Among 15 crystals that contain antimony, we want one whose density is 4.160 g/cm³, within 0.100 g/cm³. The density is calculated for each candidate in turn, with PBE in VASP 6.6.1.

The mean atomic mass of each candidate is already known and is listed below.

```
candidate         structure  mean atomic mass (u)
BSbP2                   R3m                    49
CaLiAlSb2              Pmmm                    64
In6BiSb5              P-4m2                   126
Zr5AlSb3           P6_3/mcm                    94
Fe2Co4SiSb             R-3m                    62
InAlSb2                 R3m                    96
In8AuSb                C222                   124
SnPbBiSb                R3m                   164
AlGa5Sb3P3             P3m1                    69
YGeSbS4               I-4m2                    59
TiAl2GaSb2As2         P-4m2                    71
RuSb4                P2_1/c                   118
MgCuSb         half-Heusler                    70
In3Sb2As              I-4m2                   110
Al2AgSn2Sb            P-6m2                    87
```

Among crystals that contain antimony, those with a higher mean atomic mass mostly have a higher density as well, judging by earlier results. That shapes which candidate we try.

The first candidate is MgCuSb, and its density comes out at 5.698 g/cm³.

That is too high, so we move to a crystal with a lower mean atomic mass: BSbP2, at 49 u. It gives 4.161 g/cm³.

So this is the one, and the search ends here.